Screening crystals that contain strontium for a target formation energy

Goal: one of 13 crystals that contain strontium with a formation energy of -0.85 eV/atom, within 0.10 eV/atom. Candidates are calculated singly with PBEsol in VASP.

The table gives the mean nearest-neighbour distance of each candidate, taken from earlier calculations.

| candidate | mean nearest-neighbour distance (Å) |
|---|---|
| Sr2TaGaO6 (Fm-3m) | 2.134 |
| SrFeSnBi (I4/mmm) | 2.922 |
| SrAlSi (P-6m2) | 2.759 |
| SrSn3 (Cu3Au type) | 3.383 |
| SrTiSnPbO6 (Pmmm) | 2.133 |
| SrLuCuS3 (Cmcm) | 2.469 |
| SrCuBiS3 (Cmcm) | 2.532 |
| SrNi2BiP (I4mm) | 2.482 |
| SrCa2CO (P3m1) | 2.402 |
| SrCaSn (Pnma) | 3.254 |
| BaSrZrNbO6 (Pmmm) | 2.198 |
| Ba2SrPb3O9 (Cmmm) | 2.286 |
| Sr5CaGeSnO2 (Amm2) | 2.657 |

For crystals that contain strontium, earlier results link a larger mean nearest-neighbour distance to a higher formation energy in most cases. I pick candidates with this in mind. For Sr2TaGaO6, the first candidate, the formation energy comes out as -2.88 eV/atom. That is too low, so I take a crystal with a larger mean nearest-neighbour distance next: SrFeSnBi, whose mean nearest-neighbour distance is 2.922 Å. It gives -0.15 eV/atom. Linear estimate from the last two runs: a mean nearest-neighbour distance of about 2.720 Å. Of those left, SrAlSi (2.759 Å) is nearest and gives -0.42 eV/atom. A straight line through the last two results puts the target at a mean nearest-neighbour distance of about 2.499 Å. Of the candidates left, SrNi2BiP comes nearest, with 2.482 Å, and it gives -0.55 eV/atom. Too high, so I move to a smaller mean nearest-neighbour distance and pick SrCa2CO (2.402 Å). The result is -0.83 eV/atom. That matches the target of -0.85 eV/atom within the tolerance, and I stop after five runs.